On locating a prescribed electronic permittivity among crystals that contain zirconium

It is asked which of 10 crystals that contain zirconium has an electronic permittivity of 7.824, within 0.200. The electronic permittivity is calculated with r2SCAN in the unnamed code for one candidate at a time.

For each candidate, the minimum direct gap has already been calculated. The values are given below.

\begin{tabular}{lr}
\hline
candidate & minimum direct gap (eV) \\
\hline
BaZrO3 (cubic perovskite) & 3.96 \\
ZrHf2Pb3O9 (Pmm2) & 3.09 \\
ZrHfO4 (I-4m2) & 4.85 \\
ZrSn3C4 (P-43m) & 2.49 \\
ZrZnO3 (R-3) & 4.52 \\
Ba2ZrO4 (I4/mmm) & 3.77 \\
NaZr2BiO6 (R3) & 3.73 \\
Li2MgZrO4 (I-4m2) & 3.87 \\
PbZrO3 (P4mm) & 3.08 \\
ZrIn2F6 (C2/m) & 3.33 \\
\hline
\end{tabular}

In earlier results for crystals that contain zirconium, the electronic permittivity mostly falls as the minimum direct gap rises, a larger minimum direct gap going with a lower electronic permittivity. This trend guides the selection.

The first candidate is Ba2ZrO4, for which an electronic permittivity of 4.152 is obtained.

Since the value falls short of the target, a candidate with a smaller minimum direct gap is chosen, namely PbZrO3 (3.08 eV). The calculation yields 5.552.

A crystal with a smaller minimum direct gap is needed because the last value is too low. The choice falls on ZrSn3C4 (minimum direct gap 2.49 eV), which gives 10.140.

The search closes without a crystal being identified. From the values computed so far and from the guiding rule, a minimum direct gap between 2.49 eV and 3.08 eV is indicated for the sought crystal. No candidate that remains untried lies within this range. The nearest value, 5.552, was found for PbZrO3.